Screening crystals of space group Immm that contain sulfur by density

The target is a density of 4.0 g/cm³, with a tolerance of 0.1 g/cm³, among 8 crystals of space group Immm that contain sulfur. Each candidate is calculated separately with PBE in the unnamed code. The mean atomic mass is already known for every candidate and is listed below.

| candidate | mean atomic mass (u) |
|---|---|
| Li2Ag2SO | 46.28 |
| Sn3Se2S | 91.02 |
| Zr2TiS6 | 46.96 |
| Ge3Se2S | 67.98 |
| NbPS | 51.98 |
| ZrTi6MoS16 | 41.14 |
| Pb3Se2S | 135.27 |
| Li2PdS2 | 36.88 |

Earlier results for crystals of space group Immm that contain sulfur show that those with a higher mean atomic mass mostly have a higher density. That guides the choice of the next candidate. The first candidate is NbPS, with a density of 5.3 g/cm³. That is too high, so the next pick has a lower mean atomic mass: Li2PdS2, with 36.88 u. It gives 3.3 g/cm³. The straight line through the two most recent results crosses the target at a mean atomic mass of about 42.16 u. ZrTi6MoS16, at 41.14 u, is the closest candidate left and gives 3.4 g/cm³. The result is below the target, so I moved to a crystal with a higher mean atomic mass, namely Zr2TiS6 at 46.96 u. It gives 4.0 g/cm³. The value is acceptably close to 4.0 g/cm³, which makes this crystal the answer.